## A target surface energy among films with (100) faces that contain phosphorus

Which of 9 films with (100) faces that contain phosphorus has a surface energy of 0.729 J/m², within 0.020 J/m², is determined by calculating the surface energy for one candidate at a time with PET-MAD-S 1.6+D3(BJ) in UPET.

Earlier calculations give the mean nearest-neighbour distance of every candidate, as listed in the following table.

| candidate | crystal structure | film | mean nearest-neighbour distance (Å) |
|---|---|---|---|
| Al2GaP3(100) | I-4m2 | 5.8 Å | 2.3255 |
| Ga3As2P(100) | Pmn2_1 | 4.0 Å | 2.3539 |
| In3As2P(100) | I-4m2 | 8.5 Å | 2.5719 |
| Al5As3P2(100) | I-4m2 | 4.0 Å | 2.3397 |
| AlGa2P3(100) | I-4m2 | 7.7 Å | 2.3273 |
| GaRu2P(100) | P2_1 | 14.1 Å | 2.3176 |
| Al2GaAs2P(100) | Imm2 | 8.0 Å | 2.3679 |
| BaZnPF(100) | P4/nmm | 6.3 Å | 2.4461 |
| Al2BAsP2(100) | I-4m2 | 7.3 Å | 2.1792 |

The choice is guided by earlier results for films with (100) faces that contain phosphorus, in which a larger mean nearest-neighbour distance mostly came with a lower surface energy. For Al5As3P2(100), the first candidate, a surface energy of 0.846 J/m² is obtained. A larger mean nearest-neighbour distance is sought because the last value is too high. The candidate Ga3As2P(100) (2.3539 Å) is taken and gives 0.732 J/m². This result is close enough to 0.729 J/m², and the crystal is taken as the one sought. In total, two runs were made.